Target: a mean nearest-neighbour distance of 3.0032 Å for Pb6SeS5 (C2/m), within 0.0020 Å. The biaxial strain in the (010) plane is varied in PBE runs with VASP. Runs are possible only at -1.5, -0.75, 0, +0.75 and +1.5 %.

First run at 0 %: 2.9960 Å. Because stretching a crystal usually moves its atoms apart, a value that is too low points to +0.75 % as the next setting. It gives 3.0036 Å. The target, 3.0032 Å, is reached within tolerance, so the search ends here after two runs. An interpolation between runs gives about +0.711 % for exactly 3.0032 Å.